The question was at which biaxial strain in the (001) plane the strain normal to the plane of Hf2NiPtSi4 (Pm) comes to −0.924 %, within 0.200 %. We answered it with PBEsol calculations in VASP 6.6.1. The accessible settings are restricted to -1.5, -0.75, +0.75 and +1.5 %.

A first calculation at −1.5 % yielded 1.882 %.
So far the result is too high. It is known that a crystal that is stretched in a plane usually gets thinner across it. The search therefore moves to −0.75 %. There the value is 0.912 %.
Drawing a straight line through the last two results gives about +0.67 % for the target. The closest setting available, +0.75 %, gave −0.874 %.
This meets the tolerance. In total, the search required three runs.